### Tuning the volume per atom of Hf3PbO8 (Immm) by biaxial strain in the (001) plane

Calculations with rev-vdW-DF2 in CP2K were used to determine at which biaxial strain in the (001) plane the volume per atom of Hf3PbO8 (Immm) came to 12.649 Å³, within 0.030 Å³. Runs could be performed only at -3, -2, -1 and 0 %.

At 0 %, the first run gave 12.863 Å³. Because stretching a crystal usually gives it more volume, and the value obtained so far was too high, the appropriate next setting was -2 %. It gave 12.443 Å³.

A straight line through the last two runs reached the target at about -1.0 %. The nearest available setting was -1 %, which gave 12.652 Å³. This was within the tolerance, and the search ended there.

The complete sequence of runs is summarised in the table that follows.

```
strain (%),volume per atom (Å³)
0,12.863
-2,12.443
-1,12.652
```